**Crystals of space group Cm that contain nitrogen: search by band gap**

The goal is a band gap of 2.1 eV, within 0.1 eV, among 9 crystals of space group Cm that contain nitrogen. We calculate candidates one by one with PBE+D3 in CP2K 2026.2. We take the structures from an earlier relaxation with PBE.

The following table gives the mean atomic mass, known in advance, for each candidate.

| candidate | mean atomic mass (u) |
|---|---|
| Al4GaBN6 | 23 |
| AlGa5N6 | 38 |
| Al2GaIn3N6 | 46 |
| Al2Ga3InN6 | 38 |
| SiGeN2O | 29 |
| Al3Ga2InN6 | 35 |
| In3AsPN | 77 |
| Al6Ga2P7N | 33 |
| Al2InN3 | 35 |

For crystals of space group Cm that contain nitrogen, earlier results link a higher mean atomic mass to a smaller band gap in most cases, and we pick candidates accordingly.

First comes SiGeN2O, with a result of 3.4 eV.

We need a lower result, so we take AlGa5N6, with a higher mean atomic mass of 38 u. The calculation gives 2.0 eV.

That makes this crystal the one we want, and we stop here.